# Finding the biaxial strain in the (001) plane that gives VO2 (rutile) a chosen volume per atom

The question is which biaxial strain in the (001) plane brings the volume per atom of VO2 (rutile) to 9.68 Å³, within 0.02 Å³. Calculations with PBEsol in VASP 6.6.1 answer it. Runs are possible only at 0, +0.8, +1.6 and +2.4 %.

First setting: +0.8 %. Result: 9.74 Å³.

So far the result is too high. Since stretching a crystal usually gives it more volume, the next setting is 0 %. It gave 9.64 Å³.

The search finds no suitable setting. 0 % and +0.8 % are adjacent, and 9.68 Å³ lies between their results. Both miss the tolerance. The best of the two is 0 %, at 9.64 Å³. A linear estimate places the target at about +0.32 %.